**Single layers that contain sulfur screened by electron affinity**

Which of 13 single layers that contain sulfur has an electron affinity of 5.163 eV, within 0.070 eV? Candidates are calculated one by one with r2SCAN in GPAW. All crystals were relaxed with PBE+D3(BJ) first. The band gap of every candidate is known from earlier calculations and listed below.

```json
[
  {"candidate": "PtS2", "band gap (eV)": 2.03},
  {"candidate": "Bi2Te2S", "band gap (eV)": 1.25},
  {"candidate": "ZrHfS4", "band gap (eV)": 1.43},
  {"candidate": "HfS2", "band gap (eV)": 1.55},
  {"candidate": "WS2", "band gap (eV)": 2.05},
  {"candidate": "TiSnS4", "band gap (eV)": 0.30},
  {"candidate": "NbS2Cl2", "band gap (eV)": 1.89},
  {"candidate": "PtSnSe2S2", "band gap (eV)": 1.44},
  {"candidate": "Hf2TiS6", "band gap (eV)": 0.82},
  {"candidate": "Hf3Te2SeS3", "band gap (eV)": 0.39},
  {"candidate": "Al2SeS", "band gap (eV)": 2.40},
  {"candidate": "InS", "band gap (eV)": 2.29},
  {"candidate": "SnS2", "band gap (eV)": 1.91}
]
```

Among single layers that contain sulfur, those with a larger band gap mostly have a smaller electron affinity, according to earlier results. The choice follows that. To begin, ZrHfS4 was calculated. It gives 5.261 eV. Above target, so HfS2 is chosen for its larger band gap of 1.55 eV. It yields 5.113 eV. With this result, the crystal sought is identified.